**Setting the strain along [010] under uniaxial stress for a target volume per atom in Al4Ga4As5P3 (Pm)**

The task is to find the strain along [010] under uniaxial stress at which Al4Ga4As5P3 (Pm) has a volume per atom of 21.58 Å³, within 0.02 Å³. Calculations with PBEsol, run in the unnamed plane-wave code, provide the answer. The available runs cover -1.6, -0.8, 0, +0.8 and +1.6 % and nothing in between.

At +0.8 %, the first calculation yields 21.87 Å³.

The value so far is too high. Since stretching a crystal usually gives it more volume, the next setting to try is -0.8 %, which gives 21.69 Å³.

Drawing a straight line through the last two points puts the target near -1.78 %. The closest setting we can use is -1.6 %, and it yields 21.59 Å³.

This result falls inside the tolerance, and the search stops here.